At which biaxial strain in the (100) plane does the volume per atom of Ni2Ge (Pnma) reach 12.051 Å³, within 0.009 Å³? Calculations with PBE in VASP 6.6.1 answer this. Values are available at -1, -0.5, 0, +0.5 and +1 %. Other settings have no entries.

The first run, at 0 %, gives 11.998 Å³. Because stretching a crystal usually gives it more volume, a value that is too low calls for a move to +1 %. The run with +1 % gives 12.078 Å³. By a straight line through the last two points, the target lies at about +0.66 %. Nearest setting: +0.5 %. Result: 12.034 Å³. No setting meets the target. +0.5 % and +1 % are neighbours, and the target of 12.051 Å³ lies between their results. Neither result is within the tolerance. The closest is +0.5 %, with 12.034 Å³. A straight line between the two results reaches 12.051 Å³ at about +0.69 %.